**How to screen crystals of space group F-43m for a target entropy at 298 K**

Using PET-OMAD-S in UPET 0.3.1, we will calculate the entropy at 298 K of 12 crystals of space group F-43m one by one until we find one at 38.03 J/(K·mol of atoms), allowing a deviation of 0.90 J/(K·mol of atoms).

Since the volume per atom of each candidate was calculated earlier, we can list it right away:

```json
[
  {"candidate": "LiMgCdPd", "volume per atom (Å³)": 16.47},
  {"candidate": "TiTaRuW", "volume per atom (Å³)": 15.31},
  {"candidate": "Be5Pd", "volume per atom (Å³)": 8.79},
  {"candidate": "Li2AlAg", "volume per atom (Å³)": 15.13},
  {"candidate": "BaSrNbAlO6", "volume per atom (Å³)": 12.15},
  {"candidate": "Li2InAu", "volume per atom (Å³)": 16.65},
  {"candidate": "Be5Pt", "volume per atom (Å³)": 8.75},
  {"candidate": "Li2CuGe", "volume per atom (Å³)": 12.69},
  {"candidate": "MgAgPdSn", "volume per atom (Å³)": 17.43},
  {"candidate": "Li2AgPb", "volume per atom (Å³)": 18.25},
  {"candidate": "TiAlAgIr", "volume per atom (Å³)": 14.92},
  {"candidate": "Li2ZnGe", "volume per atom (Å³)": 14.00}
]
```

For crystals of space group F-43m, earlier results show a common pattern: when the volume per atom is larger, the entropy at 298 K is mostly higher as well. Let's use that to pick candidates.

First on the list is LiMgCdPd, which gives an entropy at 298 K of 33.43 J/(K·mol of atoms). This is too low, so a crystal with a larger volume per atom is taken next: Li2AgPb, with 18.25 Å³. It gives 37.66 J/(K·mol of atoms). That value is close enough to the target of 38.03 J/(K·mol of atoms), and this crystal is the one the search was after. It took two runs.